The question was at which biaxial strain in the (001) plane the strain normal to the plane of Hg2TeS (P-4m2) reaches 0.704 %, within 0.100 %. It was answered by calculations with Stillinger-Weber in LAMMPS. No runs can be made at settings other than -1, -0.5, +0.5 and +1 %.

The first run, at +1 %, gave -1.246 %. The run so far gave a value that is too low, and a crystal that is stretched in a plane usually gets thinner across it. This points towards -0.5 %, which was run next and gave 0.645 %. With this result the target of 0.704 % is reached within the tolerance, and the search was ended after two runs.